This search concerns GaBP2 (R3m). We want its minimum direct gap to come to 1.060 eV, within 0.010 eV, by choosing the biaxial strain in the (0001) plane. Each setting is calculated with LDA in ABINIT. The structures used here come from an earlier relaxation with PBE. The calculations can be done only at -1, 0, +1 and +2 %.

A first run at 0 % gives 1.145 eV.
This value is too high. One run does not show which way to go. So we make a second run at +2 %. It gives 0.975 eV.
By a straight line through the last two points, the target lies at about +1.0 %. We run at +1 %, the nearest setting. This gives 1.060 eV.
This result matches 1.060 eV within the tolerance. So the search is complete.

Every run from this section appears in the following table. The rows follow the order of the runs.

<table>
<tr><th>strain (%)</th><th>minimum direct gap (eV)</th></tr>
<tr><td>0</td><td>1.145</td></tr>
<tr><td>2</td><td>0.975</td></tr>
<tr><td>1</td><td>1.060</td></tr>
</table>